I want to find the strain along [110] under uniaxial stress at which SrHfO3 (cubic perovskite) has a density of 7.480 g/cm³, within 0.006 g/cm³. For this, I run optB88-vdW calculations in CP2K. My calculations are restricted to the settings -1.6, -0.8, 0, +0.8 and +1.6 %, so I cannot evaluate any value in between.

The first run, at 0 %, gives 7.506 g/cm³. So far the value is too high. It is known that stretching a crystal usually lowers its density. I therefore choose +0.8 % as the next setting and obtain 7.478 g/cm³. This is within the tolerance, so I stop here. Interpolating between the runs, I would expect exactly 7.480 g/cm³ at about +0.743 %.